# Data for MnFeNiO4 (Imma): volume per atom against pressure

The pressure at which the volume per atom of MnFeNiO4 (Imma) comes to 9.68 Å³, within 0.02 Å³, is sought. Calculations were performed with PBEsol in VASP. No settings other than 0, 2.5, 5 and 7.5 GPa were considered in the calculations.

A first run is made at 2.5 GPa. It gives 9.72 Å³.

The next run used 5 GPa, which gave 9.61 Å³. This setting was chosen on the side indicated by physics, since pressure lowers the volume per atom and the preceding value was too high.

The closest result, 9.72 Å³, was obtained with 2.5 GPa, but it lies outside the tolerance, as does the result for the other neighbouring setting. Of the two settings, 2.5 GPa and 5 GPa, neither reaches 9.68 Å³, which lies between their results. Linear interpolation gives about 3.4 GPa.